## Search over biaxial strain in the (010) plane for a target volume per atom of TiSi2 (Fddd)

Which biaxial strain in the (010) plane gives TiSi2 (Fddd) a volume per atom of 13.63 Å³, within 0.05 Å³? Runs with SevenNet-l3i5 in SevenNet 0.13.0 settle it. Calculations are limited to the settings -3, -1.5, 0, +1.5 and +3 %.

At 0 %, the first result is 14.17 Å³. The current result is too high. Because stretching a crystal usually gives it more volume, the step goes to -3 %. It gives 13.62 Å³. That meets the target 13.63 Å³ within the tolerance. Search complete after two runs. Interpolation between runs puts the exact value of 13.63 Å³ at about -2.95 %.